The question was what strain along [0001] under uniaxial stress brings the density of RhPb (P6/mmm) to 12.151 g/cm³, give or take 0.005 g/cm³. I searched for the answer with r2SCAN in VASP. The settings available to me are 0, +0.5, +1 and +1.5 %, and nothing in between.

Starting at 0 %, I got a value of 12.245 g/cm³. The last result was too high, and since stretching a crystal usually lowers its density, +0.5 % was the sensible next setting. That run gave 12.213 g/cm³. The last two runs, joined by a straight line, point to about +1.47 %. I went with +1.5 %, the closest I could do, which gave 12.148 g/cm³. That does it: +1.5 %, with a value of 12.148 g/cm³, found in three runs.